Finding the pressure that gives Ga2Tl2Se3S (P3m1) a target lattice parameter a

Using LDA in CP2K 2026.2, we looked for the pressure at which the lattice parameter a of Ga2Tl2Se3S (P3m1) equals 3.8388 Å to within 0.0020 Å. Runs are only possible at the following settings: 0, 0.5, 1 and 1.5 GPa.

The search begins at 0.5 GPa, where the value is 3.8513 Å.

Our current value is too high. Physics points the way here: pressure usually shortens the lattice parameters. Following that, we moved to 1 GPa and obtained 3.8399 Å. With that, the result sits within the tolerance of the target, and the search closes after two runs.